### Tuning the lattice parameter c of ZrPbS3 (Pnma) by changing the share of Zr replaced by Hf

Here we want to know what share of Zr replaced by Hf brings the lattice parameter c of ZrPbS3 (Pnma) to 13.5924 Å, within a tolerance of 0.0020 Å. Each step is a calculation with LDA using GPAW 26.7.0. Before you choose, check which settings are available. The calculations exist only for 0, 25, 50, 75 and 100 %.

The first calculation, at 50 %, gives 13.6009 Å. Since the result is too high and a single run cannot show the direction, we try 25 % next, which gives 13.5918 Å. That is within the tolerance of the target, so the search is finished.